This section determines the pressure at which the band gap of Li2TaNbO6 (R-3) reaches 2.937 eV, within 0.006 eV. The question is answered by calculations with PBE in CP2K 2026.2. The atomic positions and cell shapes were taken from earlier relaxations carried out with PBEsol. Only the settings 0, 2, 4 and 6 GPa are accessible to calculation.

At 0 GPa, the first run produces a value of 2.857 eV.
Because the initial run employed an extreme setting and its result fell short of the target, the search can continue in one direction only. The setting 2 GPa is taken next and yields 2.900 eV.
According to a linear estimate from the last two runs, the target lies at about 3.7 GPa. The calculation is carried out at 4 GPa, the nearest available setting, and produces 2.939 eV.
The value falls within the accepted tolerance, which brings the search to an end after three runs.